# A crystal with a set density, chosen from crystals of space group C222 that contain silicon

Which of 9 crystals of space group C222 that contain silicon has a density of 4.24 g/cm³, within 0.08 g/cm³? The density is calculated with PBE in the unnamed plane-wave code, one candidate at a time.

The mean atomic mass of each candidate is already known and is listed below.

| candidate | mean atomic mass (u) |
|---|---|
| HfWSi3 | 89.3 |
| Ti3TaSi8 | 45.8 |
| MoSi7 | 36.6 |
| Hf2SiO6 | 53.5 |
| Cr2MoSi6 | 40.9 |
| HfSi2O6 | 36.7 |
| Si5GeC6 | 23.8 |
| ZrTi3Si8 | 38.3 |
| ZrSi2O6 | 27.0 |

The search is guided by earlier results for crystals of space group C222 that contain silicon, in which those with a higher mean atomic mass mostly also have a higher density.

1. The first result is that of ZrSi2O6: 2.58 g/cm³.
2. The result lies below the target. The next candidate therefore has a higher mean atomic mass: Ti3TaSi8, at 45.8 u, which gives 5.32 g/cm³.
3. According to a straight line through the last two results, a mean atomic mass of about 38.4 u should meet the target. The closest of the remaining crystals is ZrTi3Si8, with 38.3 u, which gives 4.28 g/cm³.

This crystal is the one that was looked for, and the search ends after three runs.